## Searching crystals that contain indium for a given effective electron mass

Here the aim is to find, among 12 crystals that contain indium, one with an effective electron mass of 0.24 mₑ, within 0.02 mₑ. The calculations use PBE in the unnamed plane-wave code and cover one candidate at a time.

For each candidate, the band gap is already known from earlier calculations. The following table gives these values.

| candidate | structure | band gap (eV) |
|---|---|---|
| AlGaIn2S6 | Cm | 1.146 |
| GaIn3Cd2O8 | R-3m | 0.964 |
| Y2ScInN4 | I-4m2 | 0.845 |
| HfTiInCuO6 | R3 | 1.106 |
| LaInCu2O4 | C2/m | 1.080 |
| Ga4In4As3P5 | Amm2 | 0.340 |
| ScAl3In2N6 | Cm | 1.678 |
| Mg2Al3InO8 | Cm | 2.897 |
| AlGa2In2As2P3 | Cm | 0.661 |
| Al2GaInAs2P2 | P3m1 | 0.752 |
| Y2Al3In3N8 | Cmm2 | 1.074 |
| AlGa3In2P6 | P3m1 | 0.666 |

Earlier results for crystals that contain indium show that those with a larger band gap mostly have a larger effective electron mass. This guides the choice.

The first candidate is AlGaIn2S6. Its effective electron mass comes out as 0.17 mₑ.

This lies below the target. A crystal with a larger band gap is tried next: ScAl3In2N6, at 1.678 eV. The result is 0.24 mₑ.

So this crystal meets the target of 0.24 mₑ. The search stops.